Screening crystals that contain gallium for band gap

Among 14 crystals that contain gallium, one with a band gap of 0.76 eV within 0.10 eV is sought. Candidates are calculated one after another using HSE06@PBE in GPAW. All structures had been relaxed with PBEsol prior to the calculations reported here.

The candidates and their previously known mean atomic mass are as follows.

```
candidate        structure  mean atomic mass (u)
Ga5As3P2                Cm                    64
LiGaC         half-Heusler                    30
MgZn2Ga2O6             R3m                    36
Ca2TaGaN4             P4mm                    48
AlGa4InP6               Cm                    51
AlGa3F12             Im-3m                    29
Al2GaBN4              P3m1                    24
Al5Ga5C6N2            P3m1                    32
Al6GaInAs2P6            Cm                    43
RbGaTeSe              Fmmm                    90
InGaZnO4               R3m                    45
AlGa4InAs3P3            P1                    62
GaBN2                 P3m1                    27
Ga3In5Se8               C2                    88
```

Among crystals that contain gallium, a higher mean atomic mass has in earlier results mostly gone together with a smaller band gap, and the selection follows this relation.

1. The initial calculation, for AlGa4InP6, yields 2.08 eV.
2. As the result exceeds the target, the next candidate has a higher mean atomic mass. This is AlGa4InAs3P3, at 62 u, which gives 1.72 eV.
3. Since the result is too high, Ga3In5Se8 is chosen next for its higher mean atomic mass (88 u). Its calculation yields 0.79 eV.

This crystal thus meets the target of 0.76 eV within the tolerance and ends the search after three runs.